**Screening crystals that contain tantalum for a target density**

Sought is the one among 8 crystals that contain tantalum whose density equals 8.59 g/cm³ within 0.10 g/cm³. Each candidate is calculated in turn with PET-MAD-S 1.6 using UPET.

Known values of mean atomic mass for all candidates:

```
candidate      structure  mean atomic mass (u)
Ta2Nb2Mo2C3         C2/m                    86
TaN          zinc blende                    97
ScTaB2            Pmn2_1                    62
TaMo3               Cmmm                   117
TaNbN                 P1                    96
ZrTaSiGe            Pmmm                    93
Sr2TaAlO6         P4/mmm                    48
TaNb6C7             R-3m                    59
```

Among crystals that contain tantalum, a higher mean atomic mass has mostly gone with a higher density in earlier results, and the search uses this as a guide.

The first candidate is Sr2TaAlO6, with a density of 6.64 g/cm³.

The next candidate, ScTaB2, has a higher mean atomic mass (62 u), as the last result was too low. It gives 8.58 g/cm³.

The target of 8.59 g/cm³ is met within the tolerance by this crystal, and no further candidates are needed.